Among 14 crystals of space group Cmmm, one with a maximum zone-centre phonon frequency without LO shift of 139 cm⁻¹ within 30 cm⁻¹ is sought. Each candidate is calculated separately using SevenNet-0 in SevenNet. Known values of mean atomic mass for each candidate are given in the table.

```
candidate     mean atomic mass (u)
Al8CuIr2Ru                    63.7
ZrHf2Pb3O9                    80.9
Sc4GaInBi2N8                  55.9
MnCu3                         61.4
Nb2CuRu                       87.6
Mo5B6                         49.5
MgSn3                         95.1
La2Sc4GaInN8                  47.1
HfGe2SnO8                     47.5
HfNb2Pb3O9                    75.3
HfGeO4                        52.5
Fe3Ni2Pt                      80.0
VFeNi6                        57.4
Sr3Zr2TiO9                    42.5
```

Earlier results for crystals of space group Cmmm show that those with a higher mean atomic mass mostly have a lower maximum zone-centre phonon frequency without LO shift. This was used to guide the choice.

MgSn3 is calculated first. Its maximum zone-centre phonon frequency without LO shift is 86 cm⁻¹. The result is too low, so a crystal with a lower mean atomic mass is chosen next: ZrHf2Pb3O9, with 80.9 u. It gives 773 cm⁻¹. From the last two results, a linear estimate gives roughly 94.0 u for the mean atomic mass. The candidate left that comes nearest is Nb2CuRu (87.6 u). It gives 215 cm⁻¹. Based on the results and the rule used to guide the search, the crystal sought should have a mean atomic mass between 87.6 u and 95.1 u. None of the remaining candidates falls within these limits, so the search was stopped. The nearest value came from MgSn3 (86 cm⁻¹).